Selecting from crystals that contain zirconium a crystal of given phonon-limited resistivity at 300 K

The question is which of 15 crystals that contain zirconium has a phonon-limited resistivity at 300 K of 26 μΩ cm, to within 2 μΩ cm. The phonon-limited resistivity at 300 K is calculated for one candidate at a time with the unnamed plane-wave code at the PBEsol level. Earlier calculations give the Drude plasma energy of each candidate, as listed in the table below.

| candidate | Drude plasma energy (eV) |
|---|---|
| ZrHfTiN3 (Imm2) | 7.5 |
| Zr2CuSb3 (P-4m2) | 3.5 |
| ZrTi3N2 (Amm2) | 3.7 |
| ZrTa2NbSi2 (Fmm2) | 4.0 |
| ZrIr3 (Cu3Au type) | 6.2 |
| ZrHfSiB (P4/mmm) | 5.4 |
| Zr2Ni (I4/mcm) | 3.4 |
| ZrN (rock salt) | 8.9 |
| ZrAlCu2 (Heusler) | 5.4 |
| ZrWC2 (P-6m2) | 3.5 |
| Zr3In (I4/mmm) | 3.9 |
| ZrTaAl2 (P4/mmm) | 5.3 |
| ZrTiC (R3m) | 3.6 |
| Zr2PC (P-3m1) | 3.7 |
| ZrHfCN (P3m1) | 4.4 |

Earlier results for crystals that contain zirconium show that those with a higher Drude plasma energy mostly have a lower phonon-limited resistivity at 300 K, and this guides the choice of candidate.

We begin with ZrTaAl2, which gives 17 μΩ cm. The next candidate, ZrHfCN, has a lower Drude plasma energy, namely 4.4 eV, since the last result was too low. Its value is 26 μΩ cm. This crystal therefore meets the requirement, and the search is complete.